**Finding a crystal with a target density of states near the Fermi level among crystals of space group P4/mmm**

Suppose we need a density of states near the Fermi level of 1.10 states/eV per atom, within 0.03 states/eV per atom, and have 13 crystals of space group P4/mmm to choose from. Using PBE in SIESTA 5.4.2, we calculate the density of states near the Fermi level of one candidate after another. Before these calculations, the structures had been relaxed with a different method, PBEsol. For guidance we use the mean atomic mass, which is known for all candidates:

```json
[
  {"candidate": "La2AlCoO6", "mean atomic mass (u)": 45.97},
  {"candidate": "Al2Ni3", "mean atomic mass (u)": 46.01},
  {"candidate": "BaTi3O6", "mean atomic mass (u)": 37.69},
  {"candidate": "ZnCoPb2O4", "mean atomic mass (u)": 75.34},
  {"candidate": "TiNi2W", "mean atomic mass (u)": 87.27},
  {"candidate": "Al3Co2Ru", "mean atomic mass (u)": 49.98},
  {"candidate": "TaVRu2", "mean atomic mass (u)": 108.51},
  {"candidate": "Al2CuRu", "mean atomic mass (u)": 54.64},
  {"candidate": "ZnAgPt6", "mean atomic mass (u)": 167.97},
  {"candidate": "Ba2MnCoO6", "mean atomic mass (u)": 48.45},
  {"candidate": "SrCaW2O6", "mean atomic mass (u)": 59.14},
  {"candidate": "CoPt", "mean atomic mass (u)": 127.01},
  {"candidate": "BaCaCr2O6", "mean atomic mass (u)": 37.74}
]
```

Earlier results show a rule for crystals of space group P4/mmm: if the mean atomic mass is higher, the density of states near the Fermi level is mostly higher too. The choice follows this rule.

Starting with Ba2MnCoO6, we get a density of states near the Fermi level of 0.57 states/eV per atom.

That is too low, so the next crystal should have a higher mean atomic mass: CoPt, with 127.01 u. It gives 1.10 states/eV per atom.

So this is the crystal we wanted, found after two runs.